Finding the share of Te replaced by Se that gives Zn3CdTe4 (P-43m) the wanted mean nearest-neighbour distance

At which share of Te replaced by Se does the mean nearest-neighbour distance of Zn3CdTe4 (P-43m) reach 2.496 Å, within 0.009 Å? We answer this with calculations using PBEsol in GPAW. One practical point before we go on: calculations can be done only at 0, 25, 50, 75 and 100 %.

The first run, at 50 %, gives 2.531 Å. This value is above the target. With only one run, we cannot yet tell which direction helps, so we try 100 % next and get 2.471 Å.

If we draw a straight line through the last two results, it hits the target at about 79 %. We run the nearest available setting, 75 %, and get 2.500 Å. This result is within the tolerance, and we are done after three runs.